We searched 9 crystals that contain gallium for a band gap of 0.515 eV (tolerance 0.100 eV), calculating one candidate after another with LDA in FLEUR MaX-R8.1. The geometries used here come from an earlier relaxation with PBEsol.

The mean atomic mass is already known for each candidate:

| candidate | structure | mean atomic mass (u) |
|---|---|---|
| GaAlN2 | R3m | 31.2 |
| GaN | zinc blende | 41.9 |
| Al2GaAsN2 | P3m1 | 37.8 |
| Ga3SbAs2 | P3m1 | 80.1 |
| YScGaN3 | Cm | 40.9 |
| ZnGa2O4 | spinel | 38.4 |
| Al5GaN6 | P3m1 | 24.1 |
| Ga2InBiO6 | P-3m1 | 55.9 |
| Sc2AlGaInN5 | Imm2 | 37.1 |

Earlier results for crystals that contain gallium suggest that the band gap is mostly smaller where the mean atomic mass is higher, and the search uses this as a guide. We began with Al5GaN6, which gives 3.494 eV. Above the target, hence a higher mean atomic mass: Ga2InBiO6, with 55.9 u, gives 0.831 eV. Too high. A higher mean atomic mass should help, so Ga3SbAs2 (80.1 u) comes next, giving 0.000 eV. No crystal was found. On the evidence gathered and the rule steering the search, the mean atomic mass ought to lie between 55.9 u and 80.1 u, and no untried candidate has a mean atomic mass in that range. The best result was Ga2InBiO6's, at 0.831 eV.